This section looks among 13 films that contain tantalum for one whose surface energy lies within 0.100 J/m² of 1.944 J/m². Each candidate was calculated in turn with PBEsol in VASP 6.6.1.

The mean nearest-neighbour distance of each candidate is known from earlier calculations and is listed in the following table.

\begin{tabular}{lrrr}
\hline
candidate & crystal structure & film & mean nearest-neighbour distance (Å) \\
\hline
TaW3(110) & Fm-3m & 9.0 Å & 2.685 \\
TaN(11-20) & WC type & 8.8 Å & 2.145 \\
ScTaO4(010) & P-1 & 5.1 Å & 1.938 \\
TaWMo(100) & Fmm2 & 6.4 Å & 2.588 \\
TaW6(10-10) & R-3 & 6.8 Å & 2.636 \\
TaAs2(001) & C2/m & 13.5 Å & 2.567 \\
Ta2Si3Ge(010) & Amm2 & 7.0 Å & 2.637 \\
ZrTaC2(110) & P4/mmm & 4.6 Å & 2.194 \\
TaP(11-20) & WC type & 9.9 Å & 2.482 \\
Ta2O5(010) & Pmmn & 13.0 Å & 1.928 \\
Li2TaNbO6(11-20) & R-3 & 10.3 Å & 1.891 \\
TaWMo3(010) & Cm & 4.5 Å & 2.551 \\
TiTa2W2C5(110) & I4/mmm & 4.4 Å & 2.106 \\
\hline
\end{tabular}

The choice was guided by earlier results for films that contain tantalum, in which a larger mean nearest-neighbour distance mostly came with a higher surface energy.

I began with TiTa2W2C5(110), which gave 1.704 J/m².

As the result was below the target, the next candidate needed a larger mean nearest-neighbour distance. ZrTaC2(110), with 2.194 Å, gave 1.924 J/m².

Its value matches the target of 1.944 J/m² within the tolerance, so this is the crystal I was looking for.